Selecting from crystals that contain silicon by elastic constant C13

Among 11 crystals that contain silicon, one with an elastic constant C13 of 128.70 GPa (tolerance 3.00 GPa) is sought. Candidates are calculated one after the other with PET-OMat-S in UPET 0.3.1.

For each candidate, the formation energy is already known from previous calculations. The values are:

| candidate | formation energy (eV/atom) |
|---|---|
| PtIr3Si4 (P4mm) | -0.521 |
| TiCoNiSi2 (I-4m2) | -0.615 |
| MgSiP2 (I-42d) | -0.433 |
| Mn3Fe3Si2 (P-6m2) | -0.251 |
| NbCoNiSi2 (I-4m2) | -0.559 |
| Si5Ge3C4 (P3m1) | 0.399 |
| Co3Ir2Si10 (R-3m) | -0.451 |
| Al2PdSi2 (P-3m1) | -0.074 |
| TiNi6Si4 (P-6m2) | -0.596 |
| TiVSi (P4/nmm) | -0.404 |
| HfSiC2 (P-4m2) | -0.023 |

Since earlier results for crystals that contain silicon show that a higher formation energy mostly goes with a lower elastic constant C13, the formation energy serves as a guide in this search.

The first candidate is TiVSi, and its elastic constant C13 comes out as 83.98 GPa. Since the value is too low, the next candidate is TiCoNiSi2, with a lower formation energy of -0.615 eV/atom. Its result is 129.53 GPa. This crystal therefore meets the requirement, which completes the search.